### On the pressure required for a given volume per atom of Sb (Pm-3m)

I searched for the pressure that gives Sb (Pm-3m) a volume per atom of 29.485 Å³, accepting a deviation of 0.040 Å³. All runs used PBE with ABINIT 10.8.3. It should be said that the calculations are restricted to 0, 0.5, 1 and 1.5 GPa.

At 0 GPa, the calculation gives 29.994 Å³.

At this point the result is too high. It is known that pressure lowers the volume per atom, so the search moves to 1 GPa. This gives 29.487 Å³. This agrees with 29.485 Å³ within the tolerance, so no further runs are needed.